Using UPET 0.3.1 with PET-MAD-S 1.6, candidates among 15 crystals of space group Cm are calculated one by one until one has a density of 4.03 g/cm³, within 0.20 g/cm³. The mean atomic mass, already known, is listed for each candidate:

| candidate | mean atomic mass (u) |
|---|---|
| Al2InSb2As | 81.20 |
| Al3Ga2SbP4 | 46.60 |
| Cd7Te5SeS | 109.71 |
| ZnCdHg3Te4Se | 136.89 |
| Al7InP4N4 | 30.23 |
| MgZn3Cd2Hg2Se8 | 92.39 |
| Ta2NbV2C5 | 61.67 |
| Al2GaSb2As5 | 74.18 |
| Zn3Te2S | 80.57 |
| AlGaIn2As3P | 72.76 |
| TaNb3As2P2 | 83.93 |
| Zn5Se2S3 | 58.10 |
| Al8Si2GeC3 | 27.19 |
| Li2Ga2Se3S | 52.79 |
| Be6Te5S | 60.34 |

For crystals of space group Cm, earlier results link a higher mean atomic mass with a higher density in most cases. Candidates are picked with this in mind.

First candidate: TaNb3As2P2, with a density of 8.34 g/cm³.

To bring the value down, Al8Si2GeC3 is chosen (mean atomic mass 27.19 u, lower). Result: 2.85 g/cm³.

Drawing a straight line through the two latest points gives a mean atomic mass of roughly 39.39 u. Al3Ga2SbP4, with 46.60 u, is nearest and yields 3.53 g/cm³.

Linear estimate: target at a mean atomic mass near 60.87 u. Of the remaining candidates, Be6Te5S at 60.34 u comes closest. Result: 4.75 g/cm³.

The last two results, joined by a straight line, point to a mean atomic mass of about 52.23 u. Taking Li2Ga2Se3S, at 52.79 u, gives 3.92 g/cm³.

That matches. Search done after five runs.